The search is among 11 crystals of space group P4/nmm. The target is a density of 4.425 g/cm³, within 0.200 g/cm³. Calculations are made singly, with PBEsol in GPAW 26.7.0. The candidates are listed below, with their known mean atomic mass.

| candidate | mean atomic mass (u) |
|---|---|
| LiBeSb | 45.9 |
| CuCl | 49.5 |
| RbKS | 52.2 |
| NaPbAs | 101.7 |
| BaCoPF | 61.6 |
| RbNaS | 46.8 |
| NbAu | 144.9 |
| RbLiS | 41.5 |
| Cu2As | 67.3 |
| ZrSiTe | 82.3 |
| MnFe | 55.4 |

Earlier results are available for crystals of space group P4/nmm. They show that those with a higher mean atomic mass mostly have a higher density, and the candidates are chosen accordingly.

The first choice is NbAu, with a result of 13.835 g/cm³. The result is too high. A lower mean atomic mass is therefore sought. MnFe is chosen (55.4 u), and it gives 8.488 g/cm³. Too high a value is found. Next comes RbLiS, whose mean atomic mass is lower, at 41.5 u. The result is 3.002 g/cm³. A straight line through the last two results puts the target at a mean atomic mass of about 45.1 u. Of the crystals left, LiBeSb comes nearest, with 45.9 u. It gives 4.335 g/cm³. The crystal sought has therefore been found.